## Tuning the uniaxial stress of AlCo (CsCl type) through the strain along [001] under uniaxial stress

The aim is to find the strain along [001] under uniaxial stress at which the uniaxial stress of AlCo (CsCl type) reaches -4.28 GPa, within 0.70 GPa. Calculations with r2SCAN in the unnamed code are used to answer this. The choice is limited to -2, -1, +1 and +2 %, because runs were possible only at these settings.

The first run, at -2 %, gives -6.27 GPa.

Up to this point the value was too low. It is known that more stretching needs more tensile stress, so the search moved to -1 % and obtained -2.99 GPa. The search ended without a match. Between the adjacent settings -2 % and -1 % the result passes -4.28 GPa, but neither setting is within the tolerance. The best is -1 %, with -2.99 GPa, and a straight line between the two points reaches the target at about -1.4 %.